# Tuning the minimum optical phonon frequency of Ru (hcp) by pressure

Which pressure gives Ru (hcp) a minimum optical phonon frequency of 150.80 cm⁻¹, within 0.80 cm⁻¹? Runs with EAM in LAMMPS are used to find it. Runs are available only at 0, 3, 6 and 9 GPa.

The first setting is 0 GPa. It gives 159.47 cm⁻¹.

The starting setting was the most extreme one available. Its value exceeded the target. Settings on the far side do not exist, so the search moved the other way. With 6 GPa, the value is 149.05 cm⁻¹.

The results at 0 GPa and 6 GPa bracket the target. So 3 GPa, which lies between them, is next. It gives 153.04 cm⁻¹.

The result for 3 GPa lies on one side of 150.80 cm⁻¹, and the result for 6 GPa lies on the other. No setting lies between 3 GPa and 6 GPa. Neither result is close enough. The nearer result belongs to 6 GPa and is 149.05 cm⁻¹. A linear estimate for the target setting is about 4.7 GPa.

All runs are listed below in the order they were made.

| pressure (GPa) | min. optical phonon at Γ (cm⁻¹) |
|---|---|
| 0 | 159.47 |
| 6 | 149.05 |
| 3 | 153.04 |